Among 8 crystals of two elements, I want the one whose effective electron mass comes to 0.397 mₑ within 0.020 mₑ. The effective electron mass is calculated with AM05 in SIESTA, candidate by candidate. I did not relax the structures with the method used for these numbers. They were relaxed with PBEsol first.

The band gap of every candidate is known from earlier calculations. I list them here.

| candidate | structure | band gap (eV) |
|---|---|---|
| AgBr | rock salt | 0.879 |
| SiO2 | P6_3/mmc | 6.262 |
| SiGe | R3m | 0.532 |
| SnS2 | I-42d | 1.923 |
| Si9Ge5 | R3m | 0.394 |
| NaBr | rock salt | 4.387 |
| SiS2 | I-42d | 2.874 |
| GeS2 | I-42d | 2.409 |

Among crystals of two elements, a larger band gap has mostly gone with a larger effective electron mass in earlier results, so I let the band gap guide my choice. I start with AgBr: 0.193 mₑ. Since the value is too low, I pick SnS2, whose band gap is larger at 1.923 eV. Result: 0.335 mₑ. Drawing a straight line through the last two points, I expect the target near a band gap of 2.379 eV. I take GeS2 (2.409 eV) and get 0.848 mₑ. No match found. I made three runs in total. The data so far and the search rule suggest the crystal should have a band gap from 1.923 eV to 2.409 eV, but every candidate left untried falls outside that range. The closest was SnS2 (0.335 mₑ).